The question is which biaxial strain in the (100) plane brings the volume per atom of Pb4TeSe2S (Cm) to 28.489 Å³, within 0.040 Å³. Each run uses PBEsol in VASP 6.6.1. Runs can be made at -1.5, -0.75, 0, +0.75 and +1.5 % and at no other settings.

A first calculation at +0.75 % yields 29.056 Å³. The current value is too high. As stretching a crystal usually gives it more volume, the search steps to 0 % and obtains 28.865 Å³. The last two runs, joined by a straight line, point to about −1.48 %. −1.5 % is the closest available and gives 28.471 Å³. That is close enough to 28.489 Å³, within tolerance, so no further run is made.